The question is which biaxial strain in the (0001) plane brings the minimum direct gap of LaCo3B4O12 (R32) to 2.015 eV within 0.007 eV. It is answered by runs with LAK in VASP 6.6.1. The structures were relaxed with PBEsol before these calculations. The available settings are limited to 0, +1, +2 and +3 %.

The first run, at 0 %, gives 2.048 eV.

The first run used an end setting. Its result is too high. So the remaining candidates all lie on one side. The run at +1 % comes next. It yields 2.012 eV. This is within the tolerance. The search ends.